# Ti (hcp): locating the pressure that yields a chosen Poisson's ratio

Using PBEsol in VASP 6.6.1, runs on Ti (hcp) are made at several values of pressure until the Poisson's ratio comes to 0.338, within 0.003. No settings other than 0, 5, 10 and 15 GPa could be computed in this series.

The first run, at 0 GPa, gave 0.332. Since the first run already sat at the end of the range and fell short of the target, the only settings left to test are on the opposite side. Setting 5 GPa was taken next and gave 0.348. The target of 0.338 is bracketed by the results for 0 GPa and 5 GPa, which are neighbours among the available settings. Both miss the tolerance, so no setting is accepted. The result for 0 GPa is the closest, at 0.332. By linear interpolation the target would be reached at about 1.9 GPa.